The band gap of crystals that contain gallium: a targeted search

Which of 11 crystals that contain gallium has a band gap of 1.33 eV, within 0.10 eV? The band gap was calculated for one candidate at a time with PBE in GPAW. All calculations start from structures relaxed with PBEsol. Each candidate is listed below together with its known mean atomic mass.

```
candidate,structure,mean atomic mass (u)
LiGaO2,R-3m,27
Sc2Al3Ga2N7,Cm,29
MgGa2O4,Imma,33
GaIn3P4,P-43m,67
AlGa2InO6,R3,38
AlGa4InAs2P4,Cm,58
Ga3In5,Pmmm,98
Ga3AlN4,Cc,37
Al3Ga3As2N4,Cm,41
AlGaIn4N6,Pc,53
YAlGaInN4,Cm,45
```

In earlier results for crystals that contain gallium, crystals with a higher mean atomic mass have mostly shown a smaller band gap. This observation is used to choose among the candidates.

1. Starting with GaIn3P4, the result is 0.87 eV.
2. To raise the result, a candidate with a lower mean atomic mass is needed. AlGa4InAs2P4, at 58 u, gives 1.29 eV.

This crystal meets the target within the tolerance and is the one sought.